## Tuning the biaxial strain in the (100) plane to reach a chosen strain normal to the plane for PtRhMo2 (Pmm2)

For PtRhMo2 (Pmm2), the question was which biaxial strain in the (100) plane would bring the strain normal to the plane to -0.716 %, within 0.200 %. Runs with MACE-MPA-0 in MACE 0.3.16 were made to settle it. Only -1.6, -0.8, +0.8 and +1.6 % were open to calculation, so the answer had to be chosen from among these values.

A first run was made at -1.6 %. It gave 1.930 %. The result so far was too high. Since a crystal that is stretched in a plane usually gets thinner across it, the next run used -0.8 %, which gave 0.881 %. A straight line through the last two runs reached the target at about +0.42 %. The nearest available setting was +0.8 %, which gave -0.772 %. This met the target: at +0.8 % the result was -0.772 %.